Finding the pressure that gives Al3In2As3P2 (R3m) a chosen band gap

I tried to determine the pressure at which Al3In2As3P2 (R3m) reaches a band gap of 0.764 eV, allowing a deviation of 0.010 eV. All runs were done with AM05 in VASP. All structures were taken from an earlier relaxation with r2SCAN. My calculations are limited to the settings 0, 2, 4 and 8 GPa.

My first run, at 0 GPa, gave 0.869 eV. Since I had started at one end of the range and the result was too high, I could only move in one direction. I chose 2 GPa next, and it gave 0.854 eV. To go further in the same direction, I ran 4 GPa next and obtained 0.765 eV. The result is within the tolerance, which ended the search after three runs.